Search over pressure for a target volume per atom in Al2O3 (R-3c)

For Al2O3 (R-3c), we searched for the pressure at which the volume per atom equals 8.37 Å³ to within 0.02 Å³, using PBEsol as implemented in the unnamed code. Only the settings 0, 3, 6, 9 and 12 GPa are accessible in these calculations.

Starting at 0 GPa, we obtain 8.56 Å³. At this point the value is too high. It is known that pressure lowers the volume per atom. Following this, we chose 3 GPa, which gives 8.46 Å³. Fitting a straight line to the last two points gives an estimate of about 5.7 GPa. The next run is at the nearest available setting, 6 GPa, and gives 8.36 Å³. The result falls within the tolerance, which completes the search after three runs.